### Tuning the transverse strain of WMoSn2S8 (Pmm2) by strain along [100] under uniaxial stress

At which strain along [100] under uniaxial stress does the transverse strain of WMoSn2S8 (Pmm2) reach -0.21 %, within 0.09 %? Calculations with PBE+D3(BJ) in VASP 6.6.1 answer this. Calculations can be done at -3, -1.5, +1.5 and +3 % and at no other setting.

At -1.5 %, the first run gives 0.23 %.

It is known that a crystal that is stretched in one direction usually shrinks across it. With the current value too high, the search continues at +3 %, which yields -0.49 %.

The last two runs, joined by a straight line, point to about +1.2 %. At +1.5 %, the nearest setting available, the result is -0.25 %.

This is within the tolerance, and the search ends.